# Screening films with (001) faces for a chosen ionisation energy

I go through 14 films with (001) faces one by one, calculating the ionisation energy with r2SCAN in VASP, until one is within 0.100 eV of 6.932 eV.

From earlier calculations I already have the mean nearest-neighbour distance of each candidate:

```
candidate,crystal structure,film,mean nearest-neighbour distance (Å)
SiGeO4(001),P2_1,7.0 Å,1.62
MgO(001),rock salt,12.5 Å,2.09
TlCl(001),rock salt,9.5 Å,3.14
BiVO4(001),I4_1/a,8.7 Å,1.83
PbS(001),rock salt,11.8 Å,2.71
Cd3Se2S(001),Immm,11.8 Å,2.69
PdAs2(001),Pa-3,6.0 Å,2.40
MgC2(001),I4/mmm,14.1 Å,1.57
LiScO2(001),P4_12_12,8.2 Å,1.92
PbF2(001),P4_12_12,8.0 Å,2.26
NaBrO3(001),P2_13,10.0 Å,1.80
YN(001),rock salt,14.6 Å,2.38
Al4GeO8(001),C2/m,22.7 Å,1.79
GeO2(001),rutile,5.8 Å,1.79
```

My choice follows earlier results for films with (001) faces, in which a larger mean nearest-neighbour distance mostly came with a lower ionisation energy.

I begin with SiGeO4(001) and get 8.364 eV.

Too high. I switch to a larger mean nearest-neighbour distance, choosing LiScO2(001) at 1.92 Å: 5.237 eV.

Since the value is too low, I pick Al4GeO8(001), whose mean nearest-neighbour distance is smaller at 1.79 Å. Result: 6.872 eV.

It matches 6.932 eV within the tolerance, so this is the crystal I wanted.